Target: an elastic constant C33 of 45.8 GPa, within 3.0 GPa, among 8 crystals of three elements. Each candidate is calculated separately with PET-MAD-S 1.6+D3(BJ) in UPET.

For each candidate, the volume per atom from earlier calculations is as follows.

| candidate | structure | volume per atom (Å³) |
|---|---|---|
| CdHgI4 | P-4m2 | 40.31 |
| LiSbBr4 | R-3m | 26.44 |
| In2TeSe | P3m1 | 32.18 |
| YSbI6 | R3 | 41.75 |
| CaZrS3 | R32 | 23.51 |
| Al2InSb3 | I-4m2 | 30.75 |
| BiSbI6 | P312 | 41.67 |
| Al4GaSb5 | R3m | 28.96 |

Past results on crystals of three elements point one way. A larger volume per atom usually comes with a lower elastic constant C33, and that helps decide what to try.

The first run is for YSbI6: 15.1 GPa.

That's too low, so next is a crystal with a smaller volume per atom: In2TeSe, at 32.18 Å³. It gives 37.4 GPa.

A linear estimate from the two most recent results suggests a volume per atom of approximately 28.58 Å³. The nearest remaining candidate is Al4GaSb5, with 28.96 Å³, which yields 100.0 GPa.

The last two results, joined by a straight line, point to a volume per atom of about 31.75 Å³. Among the candidates left, Al2InSb3 is nearest, with 30.75 Å³, and gives 69.2 GPa.

Nothing found after four runs. The goal was 45.8 GPa, and the results point to a volume per atom somewhere between 30.75 Å³ and 32.18 Å³. No candidate left to try sits in that range. The nearest value came from In2TeSe, with 37.4 GPa.